Selecting among crystals that contain iridium by maximum zone-centre phonon frequency without LO shift

Calculations with the chgnet package at the CHGNet 0.3.0 level are applied to 9 crystals that contain iridium, one at a time, to find a crystal whose maximum zone-centre phonon frequency without LO shift is 198.58 cm⁻¹ within 20.00 cm⁻¹. Each candidate's mean atomic mass, known from the outset, is collected in the table that follows.

```
candidate   structure  mean atomic mass (u)
TaIr2RuO8        Cmm2                    66
VIr3O6             R3                    72
IrWO5            Amm2                    65
Cu2Ir       CdI2 type                   106
IrRu          WC type                   147
TaIr3      Cu3Au type                   189
NbVIr2O8         Immm                    55
VIrO4            Cmmm                    51
Nb3Ir           Pm-3n                   118
```

Earlier results for crystals that contain iridium point to a common trend: where the mean atomic mass is higher, the maximum zone-centre phonon frequency without LO shift is mostly lower. This relation guided the choice of candidates. The first calculation, for IrRu, returns 147.95 cm⁻¹. The value lies below the target, which points to a candidate whose mean atomic mass is lower. For Nb3Ir, with 118 u, the result is 197.32 cm⁻¹. This crystal is therefore the one that was sought, and the search ended there.